Target Fermi velocity for Al (fcc): a scan over biaxial strain in the (110) plane

We seek the biaxial strain in the (110) plane for which the Fermi velocity of Al (fcc) equals 14.82 ×10⁵ m/s within 0.03 ×10⁵ m/s. The calculations are done with r2SCAN using Quantum ESPRESSO 7.5. The atomic positions and cell shapes were taken from a prior PBE relaxation. Runs were possible only at the settings -3.6, -2.4, -1.2 and 0 %.

We begin at −3.6 %. The result is 15.51 ×10⁵ m/s.

Since the first setting lies at one end of the range, a result that is too high leaves only one side open. The search moves to −1.2 %. This run gives 14.92 ×10⁵ m/s.

Moving further in the same direction, we run at 0 %. It returns 14.82 ×10⁵ m/s.

This value meets the target of 14.82 ×10⁵ m/s within the tolerance. The search is complete.

All runs are collected in the following table. They appear in the order in which they were carried out.

```
strain (%)  mean Fermi velocity (×10⁵ m/s)
−3.6                                 15.51
−1.2                                 14.92
0                                    14.82
```